# Search among crystals that contain hafnium for a target longitudinal speed of sound

Among 11 crystals that contain hafnium, we look for one with a longitudinal speed of sound of 5.425 km/s within 0.080 km/s. The longitudinal speed of sound is calculated for one candidate at a time with SevenNet-0 in SevenNet.

The candidates and their known mean atomic masses are listed below.

```
candidate         mean atomic mass (u)
HfGe (rock salt)                 125.6
ZrHf3Mo2N6 (R3)                   75.2
ZrHf3O8 (P2/m)                    62.9
HfSi3Ge2N8 (C2)                   37.1
Hf5NbN6 (C2/m)                    89.1
HfO2 (I4_1/amd)                   70.2
Hf2SiGeO8 (P-1)                   48.8
HfAlC2 (R-3m)                     57.4
ZrHf3Al12 (Amm2)                  59.4
Hf2N2O (I4/mmm)                   80.2
HfTaO4 (P2_1/c)                   70.6
```

For crystals that contain hafnium, earlier results link the mean atomic mass to the longitudinal speed of sound. Those with a higher mean atomic mass mostly have a lower longitudinal speed of sound. The search makes use of this trend.

The search starts with Hf2N2O, which gives 4.685 km/s.

The result is below the target. A lower mean atomic mass is chosen next: ZrHf3O8, with 62.9 u, which gives 6.198 km/s.

A linear estimate gives a mean atomic mass of about 71.7 u. Among the remaining candidates, HfTaO4 comes closest at 70.6 u. It gives 5.438 km/s.

This crystal is the one that was sought. Its value matches the target of 5.425 km/s within the tolerance.